**Which of the crystals of space group Pm has the wanted minimum direct gap**

Question: which of these 12 crystals of space group Pm reaches a minimum direct gap of 4.916 eV, within 0.200 eV? I answer it by calculating candidates one by one with HSEsol in VASP. The geometries come from a prior relaxation with PBE.

Below is the mean atomic mass of every candidate, known before the search.

```
candidate   mean atomic mass (u)
Ti3Si3N8                      24
Si5Ge3                        45
TaNb2VO10                     41
Ga4Sb2AsP                     79
Ba2SrTi3O9                    43
MgZn3O4                       36
CaZn3O4                       38
WSnO5                         55
YGaH2O4                       28
AlGa2BiN4                     54
HfSiC2                        58
ZrHfTi2O8                     41
```

In earlier results for crystals of space group Pm, the minimum direct gap is mostly smaller when the mean atomic mass is higher. This tells me which candidate to try. For WSnO5, my first candidate, I obtain 2.253 eV. The value is too low, so the next candidate is YGaH2O4, with a lower mean atomic mass of 28 u. It yields 4.846 eV. The result is within the tolerance, so this is the crystal I wanted.